There are 14 crystals that contain lanthanum. We need one with a maximum zone-centre phonon frequency without LO shift of 1276.4 cm⁻¹ within 30.0 cm⁻¹. Each candidate is run separately with r2SCAN in VASP 6.6.1.

Earlier runs already give the mean nearest-neighbour distance for all candidates. See the table.

```
candidate         structure  mean nearest-neighbour distance (Å)
LaMg              CsCl type                                 3.45
LaH2               fluorite                                 2.45
LaAu                   Cmcm                                 3.16
LaTiO3     cubic perovskite                                 2.13
LaSc3N4               P-43m                                 2.17
KLaO2                  R-3m                                 2.56
LaBi              rock salt                                 3.33
LaIrSi3                I4mm                                 2.54
LaTaO4                P-4m2                                 2.16
LaRuSi               P4/nmm                                 2.65
LaN                wurtzite                                 2.44
La2TeO2              I4/mmm                                 2.63
LaAg2                P6/mmm                                 2.96
LaB6                  Pm-3m                                 1.86
```

Guide for the choice: among crystals that contain lanthanum, a larger mean nearest-neighbour distance has mostly come with a lower maximum zone-centre phonon frequency without LO shift in earlier results. First candidate: La2TeO2. Its maximum zone-centre phonon frequency without LO shift is 416.3 cm⁻¹. Too low. We choose LaB6, with a smaller mean nearest-neighbour distance of 1.86 Å. It gives 1265.9 cm⁻¹. This is the crystal in question, and the search is done.